There are 11 crystals that contain chlorine to choose from. We look for one with a mean nearest-neighbour distance of 2.976 Å, within 0.030 Å. The mean nearest-neighbour distance is calculated with r2SCAN+D3(BJ) in GPAW, one candidate at a time. The mean atomic mass is already known for each candidate. The table lists it.

```
candidate,mean atomic mass (u)
BiSCl (Pnma),92
BaCl2 (fluorite),69
BiTeCl (P6_3mc),124
CuAsPCl (P3m1),51
TaBiP2Cl2 (P-6m2),87
HgCl (CsCl type),118
AlCl3 (C2/m),33
ZrHfCl8 (P2),55
Cd2BiCl (R3m),117
NaAg3Cl4 (P-43m),61
Au2BrCl (P4/mmm),127
```

We know something about crystals that contain chlorine from earlier results. Their mean atomic mass and mean nearest-neighbour distance mostly rise together. So a candidate with a higher mean atomic mass likely has a larger mean nearest-neighbour distance.

We start with TaBiP2Cl2. The result is 2.721 Å.

We are below the target. Next is Cd2BiCl, with a higher mean atomic mass of 117 u. Its result is 2.804 Å.

The result is below the target. The next candidate should have a higher mean atomic mass. We take BiTeCl, whose mean atomic mass is 124 u. It gives 2.985 Å.

This is the crystal we were looking for. The search stops here.